We want the share of Si replaced by Ge at which Si3N4 (P6_3/m) has an electronic permittivity of 4.701, give or take 0.050. The runs below use PBE in the unnamed code. You can't pick an arbitrary value here. Runs are possible only at 0, 33.3, 50, 83.3 and 100 %.

Starting at 100 %, the run gives 5.259. Too high on the first try, and that try was already at one end of the range. So the remaining candidates all lie on one side, and the next run uses 83.3 %, giving 5.055. Fitting a straight line to the last two runs suggests 54 %. The closest setting on offer is 50 %, and the result is 4.714. The result is within the tolerance around the target, which ends the search after three runs.

All of the runs discussed so far, in the sequence they were performed:

```
share replaced (%),electronic relative permittivity
100,5.259
83.3,5.055
50,4.714
```